Biaxial strain in its plane required for a target mean nearest-neighbour distance in NbWS4 (single layer)

For NbWS4 (single layer), the biaxial strain in its plane giving a mean nearest-neighbour distance of 2.4543 Å, within 0.0010 Å, was sought. The runs used PET-MAD-S 1.6 in UPET. Runs were available for 0, +1, +2 and +4 %, and only for these.

Starting at 0 %, the calculation returned 2.4288 Å. The result up to this point was too low, and stretching a crystal usually moves its atoms apart. The search accordingly moved to +2 %, where the value was 2.4413 Å. The straight line through the last two points crossed the target at about +4.1 %. At +4 %, the nearest setting, the result was 2.4547 Å. With this the target of 2.4543 Å was met within the tolerance, and the search stopped.

All runs are collected in the table below, in the sequence in which they were performed.

| strain (%) | mean nearest-neighbour distance (Å) |
|---|---|
| 0 | 2.4288 |
| 2 | 2.4413 |
| 4 | 2.4547 |